### Crystals of space group R-3m that contain ruthenium: selecting by density

Search among 9 crystals of space group R-3m that contain ruthenium for a density of 7.6 g/cm³, within 0.2 g/cm³. Each density is calculated separately, with PBEsol in SIESTA.

The table gives the mean atomic mass, known for all candidates.

```
candidate,mean atomic mass (u)
Hf2NiRuSi2,95.5
Ta2NiRuSi2,96.3
TiRuBi2O6,66.3
KRuF6,31.8
NiRu,79.9
Ti2NiRuSi2,51.9
Zr2NiRuSi2,66.4
CuRu,82.3
AlRu,64.0
```

Among crystals of space group R-3m that contain ruthenium, earlier results link the two properties. When the mean atomic mass is higher, the density is mostly higher. The choice follows this. The first candidate is Hf2NiRuSi2. Its density comes out at 9.3 g/cm³. The result is above the target. So the next pick is CuRu, with a lower mean atomic mass of 82.3 u. It gives 10.8 g/cm³. For CuRu the value went the wrong way. The rule of thumb failed here. The mean atomic mass is not the only factor. The search continues. Since the result is too high, the next candidate has a lower mean atomic mass. This is Ti2NiRuSi2, with 51.9 u. Its result: 5.7 g/cm³. Linear estimate from the last two results: a mean atomic mass of about 63.2 u. The nearest remaining candidate is AlRu (64.0 u). Result: 7.7 g/cm³. This is the crystal that was sought.